Target: a density of states near the Fermi level of 0.72 states/eV per atom, within 0.03 states/eV per atom, among 13 films that contain tantalum. Candidates are calculated sequentially with PBE in Quantum ESPRESSO 7.5.

For reference, the table below lists the mean nearest-neighbour distance of every candidate, taken from earlier calculations.

```
candidate       crystal structure                     film  mean nearest-neighbour distance (Å)
TaNb2N3(10-10)              P-62m                   13.4 Å                               2.1471
TaN(11-20)                WC type                    8.9 Å                               2.1604
TaW2Mo2(110)               I4/mmm                    4.5 Å                               2.5781
Ti3Ta2N5(110)                   –   8 Å, Ta at the surface                               2.1131
TaWSi4(100)                  Cmmm                    6.9 Å                               2.5809
Zr3Ta2C5(001)                   –  12 Å, Ta at the surface                               2.2008
HfTaO4(11-20)                R-3m                    3.5 Å                               1.9782
TaNbRu2(110)               P4/mmm                    4.3 Å                               2.6148
TaNb(110)                       –   9 Å, Ta at the surface                               2.7819
TaWN2(11-20)                 P3m1                    4.6 Å                               2.0062
Ta2WCN2(010)                 Amm2                    4.6 Å                               2.0056
Ta2RuRe(110)              Heusler                    9.0 Å                               2.6864
Ta2NbCN2(010)                Amm2                    9.2 Å                               2.0567
```

The search draws on a trend seen in earlier results for films that contain tantalum, where a larger mean nearest-neighbour distance mostly comes with a higher density of states near the Fermi level.

The calculation for TaNbRu2(110), the first candidate, yields a density of states near the Fermi level of 1.18 states/eV per atom.

Since the value is too high, Zr3Ta2C5(001) is tried next because of its smaller mean nearest-neighbour distance of 2.2008 Å. Its result is 0.16 states/eV per atom.

Since the value is too low, TaWSi4(100) is tried next because of its larger mean nearest-neighbour distance of 2.5809 Å. Its result is 0.72 states/eV per atom.

This crystal meets the target of 0.72 states/eV per atom, which concludes the search after three runs.